We search for the strain along [1-100] under uniaxial stress that brings the electronic permittivity of HgO (P3_221) to 6.105, within 0.006, using PBE+D3(BJ) calculations in VASP. Results can be obtained for -0.75, 0, +0.75 and +1.5 %, but not for intermediate or other settings.

We start at 0 % and obtain 6.172.

The result exceeds the target, but one run cannot show the direction. A second run, at +1.5 %, yields 6.104. With the target of 6.105 met within tolerance, no further run is needed. The search took two runs.